## Finding the strain along [11-20] under uniaxial stress that gives SiC (wurtzite) a chosen band gap

We seek the strain along [11-20] under uniaxial stress at which SiC (wurtzite) has a band gap of 2.886 eV, to within 0.010 eV, and we use G0W0@PBEsol in VASP to find it. We take the crystal structures from relaxations carried out beforehand with PBEsol. The calculations cover only the settings -2.25, -1.5, -0.75 and 0 %.

The search opens with a run at 0 %. It yields 3.138 eV.

An extreme setting starts the search, and its result exceeds the target. This leaves candidates on one side only. Among them, -1.5 % comes next and gives 2.977 eV.

From a linear estimate through the last two points, the target lies at about -2.35 %. At -2.25 %, the closest available setting, the calculation gives 2.887 eV.

This meets the target 2.886 eV within the tolerance and ends the search after three runs.

All runs from the preceding discussion appear in the table below in the order of their execution.

```
strain (%)  band gap (eV)
0                   3.138
-1.5                2.977
-2.25               2.887
```